This workflow searches 13 crystals of space group P-3m1 that contain tungsten for one whose density equals 7.1 g/cm³ to within 0.3 g/cm³, calculating candidates one after another with PBE in VASP 6.6.1. The table below gives the mean atomic mass of each candidate, which is available before the search begins.

```
candidate  mean atomic mass (u)
Ti4W                         75
Ta2W                        182
Sc7W                         62
W2I3                        150
Al2W3                       121
W2S3                         93
TiW2                        139
W3Se2                       142
TiW2C3                       75
SrW2                        152
Ti5WN6                       42
Co2W                        101
W3Ge2                       139
```

Since, among crystals of space group P-3m1 that contain tungsten, the density has mostly been higher where the mean atomic mass is higher, the workflow takes this into account when choosing the next candidate.

1. Beginning with SrW2, the workflow obtains a density of 11.0 g/cm³.
2. This is too high, so the next candidate should have a lower mean atomic mass. The choice is Co2W, whose mean atomic mass is 101 u, and it gives 12.9 g/cm³.
3. Against the rule of thumb, the result for Co2W lies further from the target than before, so the mean atomic mass does not account for everything. The search proceeds. Since the result lies above the target, a crystal with a lower mean atomic mass is taken next: Ti5WN6, at 42 u, which gives 7.2 g/cm³.

This crystal is therefore the one the search was looking for, and the search ends after three runs.